This section determines which thickness of a hydrogen-capped film with (10-10) faces brings the minimum direct gap of C (P6_3/mmc) to 2.35 eV within 0.04 eV, using r2SCAN in VASP. Structural relaxation preceded these calculations and was performed with PBE. Calculations are available only at 4.4, 8.7, 13.1 and 17.4 Å.

A first calculation at 4.4 Å yields 3.05 eV. A value that is too high at the extreme setting of the range leaves only one direction open. The search continued with 8.7 Å and obtained 2.65 eV. Moving further in the same direction, to 13.1 Å, gives 2.44 eV. The result approached the target but did not reach it. A further step to 17.4 Å gives 2.34 eV. The result is close enough to 2.35 eV to lie within the tolerance, so the search stops here.